# How to find the thickness of a hydrogen-capped film with (10-10) faces that gives SiGe3 (P6_3mc) a wanted minimum direct gap

At which thickness of a hydrogen-capped film with (10-10) faces does the minimum direct gap of SiGe3 (P6_3mc) reach 0.651 eV, within 0.050 eV? We answer this with calculations using PBE in GPAW 26.7.0. Runs are available at 3.5, 7, 10.4 and 13.9 Å and at no other settings.

Our starting point is 7 Å, which gives 1.085 eV. We are above the target, so we need a second point to see the trend. At 3.5 Å we get 1.650 eV. The last step went the wrong way, so we go to the other side, to 10.4 Å. This gives 0.831 eV. We moved in the right direction, just not far enough. At 13.9 Å we get 0.632 eV. This is within the tolerance of the target, so the search ends here after four runs.